Films that contain tungsten: selection by density of states near the Fermi level

Goal: a density of states near the Fermi level of 0.634 states/eV per atom, within 0.030 states/eV per atom, among 8 films that contain tungsten. Method r2SCAN+rVV10, program unnamed, one crystal per run. From earlier calculations, mean nearest-neighbour distance is already available for each candidate:

```
candidate        crystal structure                    film  mean nearest-neighbour distance (Å)
WMoN2(11-20)                  P3m1                   8.7 Å                               1.9830
NbWMo2(010)                   Cmm2                   4.5 Å                               2.5589
Ta3WMo2(110)                P4/mmm                   6.8 Å                               2.7497
WSiC2(11-20)                  P3m1                   6.2 Å                               1.8757
TaWMo(100)                    I4mm                   9.5 Å                               2.6583
RuWN(100)                   P4/nmm                   7.0 Å                               2.1791
RuWO4(100)                       –  10 Å, O at the surface                               1.9152
Ru3W3S2O10(100)                  –  10 Å, S at the surface                               1.9690
```

For films that contain tungsten, earlier results give a trend: where the mean nearest-neighbour distance is larger, the density of states near the Fermi level is mostly higher. The choice of candidates follows this. First candidate: TaWMo(100). Density of states near the Fermi level: 0.868 states/eV per atom. Too high, so the search moves to a smaller mean nearest-neighbour distance. RuWN(100), with 2.1791 Å, gives 0.613 states/eV per atom. This is the crystal sought. Search closed.